This entry documents a search for the biaxial strain in the (001) plane at which ZrHfO4 (Pc) attains a mean nearest-neighbour distance of 2.085 Å (tolerance 0.001 Å), using PET-OMat-S in UPET 0.3.1. Calculations are available only at the following settings: -1, -0.5, 0, +0.5 and +1 %.

The search begins at 0 %, where the result is 2.074 Å.

As stretching a crystal usually moves its atoms apart, and the value obtained so far was too low, the search continued with +0.5 %. The result was 2.079 Å.

A straight line through the last two runs reaches the target at about +1.10 %. The nearest available setting is +1 %, which gives 2.085 Å.

This is within the tolerance, and the search ends here.